### Locating the biaxial strain in the (001) plane that yields the required strain normal to the plane in HfTi3Si4 (Pmmm)

To find the biaxial strain in the (001) plane giving HfTi3Si4 (Pmmm) a strain normal to the plane of -0.626 % (tolerance 0.090 %), a series of PBE calculations was carried out in VASP. Calculations are available only at -1, -0.5, +0.5 and +1 %.

The initial calculation, at -0.5 %, returns 0.439 %. At this stage the result is too high. It is known that a crystal that is stretched in a plane usually gets thinner across it, so the search moved to +0.5 %, which gave -0.435 %.

Still short of the target, though in the right direction. Going further, to +1 %, gives -0.867 %. No setting meets the tolerance. The target of -0.626 % lies between the results for the neighbouring settings +0.5 % and +1 %, but neither is close enough. The nearer is +0.5 %, with -0.435 %, and a straight line between the two results reaches the target at about +0.72 %.